The question is which of 13 crystals of space group Pm has a bulk modulus of 31.8 GPa, within 0.4 GPa. The bulk modulus is calculated for one candidate at a time with rVV10 in the unnamed plane-wave code. The formation energy of each candidate, known from earlier calculations, is listed in the table below.

| candidate | formation energy (eV/atom) |
|---|---|
| Ge4Te3S | −0.16 |
| Th2Se3S3 | −1.50 |
| As3PSe6 | −0.07 |
| Th2SeS5 | −1.64 |
| Ge4TeSeS2 | −0.27 |
| ThSe2S | −1.45 |
| GeSnTeSe | −0.25 |
| Ga4TeSe3 | −0.49 |
| BiSbAs2O8 | −1.37 |
| Pb4TeSeS2 | −0.55 |
| GeSnSeS | −0.43 |
| ZrTiSe6 | −0.90 |
| Sn4TeSeS2 | −0.47 |

Among crystals of space group Pm, a higher formation energy has mostly been found together with a lower bulk modulus in earlier results. The choice of the next candidate was guided by this.

The first candidate is Pb4TeSeS2, for which 37.2 GPa is obtained. The value lies above the target, and a candidate with a higher formation energy is taken: As3PSe6 (−0.07 eV/atom), which gives 31.5 GPa. This crystal is therefore the one that was sought, and the search ends after two runs.